# Identification of a crystal with a prescribed effective hole mass among crystals of two elements

Among 12 crystals of two elements, the one with an effective hole mass of 0.45 mₑ, within 0.06 mₑ, is sought. The effective hole mass is calculated for one candidate at a time with rev-vdW-DF2 in VASP.

Values of band gap from earlier calculations are given below for all candidates.

| candidate | structure | band gap (eV) |
|---|---|---|
| Ge5O6 | P2_1/c | 2.15 |
| TeI2 | rutile | 0.51 |
| SnS | Cmce | 0.65 |
| As2Se3 | Pnma | 0.48 |
| SO2 | Aea2 | 2.52 |
| SeI2 | rutile | 0.71 |
| HgO | Pnma | 1.03 |
| TeCl2 | rutile | 0.74 |
| WTe2 | R3m | 0.88 |
| SiS2 | P2_1/c | 2.88 |
| SI2 | rutile | 0.81 |
| AuCl3 | P2_1/c | 1.02 |

Earlier results for crystals of two elements show that those with a larger band gap mostly have a larger effective hole mass. This was used to guide the choice of candidates.

The search is started with Ge5O6, which gives 0.99 mₑ. A crystal with a smaller band gap is required because the result lies above the target. HgO, with a band gap of 1.03 eV, is calculated next and gives 1.28 mₑ. For HgO, the deviation from the target increased rather than decreased, indicating that the band gap does not fully account for the result. The search proceeds nonetheless. With the result above the target, As2Se3 is selected next for its smaller band gap of 0.48 eV. This yields 0.33 mₑ. From a linear estimate, a band gap of about 0.55 eV is expected to give the target. The calculation is therefore performed for TeI2 (0.51 eV), the closest remaining candidate, giving 0.48 mₑ. As this value lies within the tolerance of the target, the search among the crystals was concluded with this candidate.